For Co2NiPdO4 (P2/m), the biaxial strain in the (100) plane is sought at which the density comes to 7.112 g/cm³, within 0.009 g/cm³. Each run is a calculation with PBE in VASP. The set of settings at which calculations were possible is limited to -2.25, -1.5, -0.75 and 0 %.

Calculated at -1.5 %, the value is 7.223 g/cm³. The search has so far produced a value that is too high. As stretching a crystal usually lowers its density, the next run is made at -0.75 %, which returns 7.166 g/cm³. A straight line through the preceding two runs meets the target at approximately -0.04 %. Since 0 % is the nearest setting available, the calculation is made there, giving 7.108 g/cm³. This lies within the tolerance around the target of 7.112 g/cm³, and the search ends after three runs.